This entry documents a search for the biaxial strain in the (001) plane at which TiO2 (Fd-3m) attains a minimum direct gap of 3.356 eV (tolerance 0.006 eV), using PBE in Quantum ESPRESSO. The crystal structures were relaxed beforehand with LDA. Results exist for the settings 0, +0.75, +1.5 and +2.25 % only. Intermediate settings were not computed.

The first run, at 0 %, gives 3.438 eV.

The search began at the end of the range of settings. That result exceeded the target, which leaves settings in only one direction. Accordingly, +0.75 % followed, with a result of 3.400 eV.

On a straight line through the last two results, the target lies at approximately +1.62 %. At +1.5 %, the closest available setting, the value is 3.359 eV.

As the result falls within the tolerance, the search is complete.